We have 14 crystals of space group P4mm and want one whose minimum direct gap is 1.4 eV, give or take 0.1 eV. The minimum direct gap is calculated with VASP 6.6.1 at the r2SCAN+rVV10 level, one crystal at a time.

From earlier calculations we already know the formation energy of each candidate:

```
candidate   formation energy (eV/atom)
SrSnBr2O2                       -1.917
ZnCdSn2O4                       -1.281
BaTiO3                          -3.534
ZnCdPb2O4                       -1.210
BaSrTi2O6                       -3.551
MgCdGe2O4                       -1.419
Zn2GeSn3O6                      -1.289
MgCdPb2O4                       -1.534
CdSnO2                          -1.168
GePbSe2                         -0.229
Ba2TiPbO6                       -2.770
CdGeO2                          -1.009
Ba2ZrTiO6                       -3.627
LiNbO3                          -2.649
```

In earlier results for crystals of space group P4mm, the formation energy and the minimum direct gap mostly move in opposite directions, with a higher formation energy going with a smaller minimum direct gap. This tells us which candidate to pick.

1. The search starts with MgCdGe2O4, for which we obtain 2.2 eV.
2. The result is above the target, so the next candidate should have a higher formation energy. We choose CdGeO2, with -1.009 eV/atom, and get 1.4 eV.

That is close enough to the target of 1.4 eV, so the search ends with this crystal.